Which biaxial strain in the (100) plane gives GaIn4Sb3As2 (Cm) a density of 5.626 g/cm³? The tolerance is 0.010 g/cm³. Runs with PET-OMAD-S in UPET settle this. Runs are available only at the following settings: -0.75, 0, +0.75 and +1.5 %.

The search starts at 0 %. The value there is 5.650 g/cm³. The result up to now is too high. The relevant fact is that stretching a crystal usually lowers its density. This points toward +1.5 %. At +1.5 % the value is 5.550 g/cm³. The runs at 0 % and +1.5 % lie on either side of the target. A run at +0.75 %, in between, gives 5.599 g/cm³. The results for 0 % and +0.75 % straddle 5.626 g/cm³. The two settings are neighbours, so no setting lies between them. Neither result is close enough. The closest setting is 0 %, with a value of 5.650 g/cm³. The target would be reached at about +0.35 % on a straight line.